At which isotropic strain does the volume per atom of Ta (bcc) come to 17.02 Å³, within 0.08 Å³? Calculations with r2SCAN in the unnamed plane-wave code answer the question. Runs exist only at the following settings: -3, -2.5, -2, -1.5, -1, -0.5 and 0 %.

A first run at 0 % returns 18.07 Å³. The value so far is too high. Since a stretched lattice has more volume per atom, the search moves to -1 %, which gives 17.53 Å³. A straight line through the two latest runs hits the target at roughly -1.94 %. At -2 %, the nearest available setting, the result is 17.01 Å³. This lies within the tolerance, so the search stops.